# The biaxial strain in the (100) plane at which FeNi4Ir2Ge (P4/mmm) attains a given mean nearest-neighbour distance

The biaxial strain in the (100) plane is sought at which FeNi4Ir2Ge (P4/mmm) has a mean nearest-neighbour distance of 2.501 Å, within 0.002 Å, using calculations with MACE-MPA-0 in MACE. Runs could be performed at -1.5, -1, -0.5 and 0 % and at no other settings.

The first run, at 0 %, gives 2.536 Å.
The result is too high, and because stretching a crystal usually moves its atoms apart, the search moves to -0.5 %, where the value is 2.525 Å.
Drawn through the last two runs, a straight line meets the target at about -1.59 %. The next run is at -1.5 %, the nearest setting, and gives 2.501 Å.
This lies within the tolerance, and the search ends after three runs.